## Tuning the density of Pb (fcc) by pressure

Target: a density of 11.74 g/cm³ ± 0.05 g/cm³ for Pb (fcc). Parameter varied: pressure. Method: PET-OMAD-S, UPET 0.3.1. The protocol allows calculations at 0, 1, 2 and 4 GPa and at no intermediate or further settings.

At 0 GPa the first result is 11.45 g/cm³.

The current result is too low. It is known that pressure raises the density, so the search moves to 2 GPa, where the value is 11.99 g/cm³.

Drawing a straight line through the two latest results puts the target near 1.1 GPa, so the next run is at 1 GPa. It gives 11.73 g/cm³.

This is within the tolerance, and the search ends.